# Searching crystals of three elements for a wanted minimum direct gap

We search 16 crystals of three elements for a minimum direct gap of 3.584 eV, within 0.100 eV, using PBEsol calculations in GPAW 26.7.0, one candidate after another. The crystal structures were relaxed beforehand with r2SCAN, a different method from the one used for these values.

The mean atomic mass of each candidate is already known and is listed below:

```
candidate,mean atomic mass (u)
AlGa4P5 (Imm2),46
TiSiO4 (Cmmm),23
ZrSnS4 (I-4),56
ZnGa2S4 (I-4),48
TaNbO5 (Immm),51
MgZnTe2 (R3m),86
ZnCdTe2 (Pmn2_1),108
Y2Ge2O7 (Fd-3m),40
Si2N2O (Cmc2_1),20
MnCO3 (R-3c),23
Pb2TeS (Cm),144
Cd4SeS3 (P-43m),78
PbZrO3 (Pbam),69
Al3InAs4 (Pm),62
AlAgSe2 (P6_3/mmc),73
Cd6Se5S (Cm),92
```

Earlier results for crystals of three elements show that those with a higher mean atomic mass mostly have a smaller minimum direct gap, and this guides the choice.

The search begins with ZrSnS4, whose minimum direct gap is 1.414 eV. That is too low, so the next candidate should have a lower mean atomic mass: Si2N2O, with 20 u. It gives 5.219 eV. Taking a straight line through the last two points, the target falls at a mean atomic mass of about 35 u. Nearest among the rest is Y2Ge2O7 at 40 u, giving 3.521 eV. Here the search ends, since this is the crystal we wanted.